Tuning the density of states near the Fermi level of Ni4WMo (C2/m) by thickness of a film with (100) faces

This section locates, by PBEsol calculations in SIESTA 5.4.2, the thickness of a film with (100) faces for which the density of states near the Fermi level of Ni4WMo (C2/m) equals 1.970 states/eV per atom within 0.050 states/eV per atom. Calculations are available only at 3.8, 7.6, 11.4 and 15.2 Å.

A first run at 11.4 Å returns 0.971 states/eV per atom.

This is below the target, and a single run does not show which way to move, so a second run is made at 15.2 Å. It gives 0.922 states/eV per atom.

We reverse direction to 7.6 Å, since the previous step led away from the target. This gives 1.127 states/eV per atom.

We continue in the same direction to 3.8 Å, since the previous step did not go far enough. This gives 1.945 states/eV per atom.

This result lies within the tolerance, which ends the search after four runs.